The question here is which of 13 films that contain antimony has an ionisation energy of 5.483 eV, within 0.030 eV. I calculated the ionisation energy for one candidate at a time with HSE06 in VASP 6.6.1. All structures had first been relaxed using PBE. For each candidate, the band gap was already available from earlier calculations. These values are as follows.

```
candidate	crystal structure	film	band gap (eV)
Ru2Sb2TeS(001)	P2_1	12.0 Å	0.15
AlGa2SbP2(11-20)	P3m1	8.1 Å	1.62
Ga3SbAs2(100)	I-4m2	8.4 Å	1.35
Al2GaSbAs2(010)	Cm	8.4 Å	1.71
ZnSnSb2(110)	I-42d	6.8 Å	0.33
GeSnSb2Te5(010)	Cm	12.4 Å	0.80
In4BiSbP2(11-20)	–	9 Å, Bi at the surface	1.36
AlIn2SbAs2(11-20)	P3m1	6.6 Å	1.04
Al2SbAs(11-20)	R3m	12.7 Å	1.35
Ge2Sb2Te5(010)	Cm	6.1 Å	0.98
GaInSb2(11-20)	R3m	9.1 Å	1.20
AlGaSbAs(11-20)	P3m1	4.2 Å	2.30
In2SbP(11-20)	P3m1	6.7 Å	1.30
```

For films that contain antimony, earlier results indicate that the ionisation energy is mostly higher where the band gap is larger. I chose the candidates accordingly. A first calculation for Ge2Sb2Te5(010) gave 4.821 eV. To bring the value up, I chose Al2GaSbAs2(010), whose band gap is larger at 1.71 eV. Its result was 5.524 eV. From the last two results, a linear estimate pointed to a band gap of about 1.67 eV. Among the remaining candidates, AlGa2SbP2(11-20) was closest, with 1.62 eV, and its result was 5.472 eV. With this result inside the tolerance, this crystal is the one sought, found after three runs.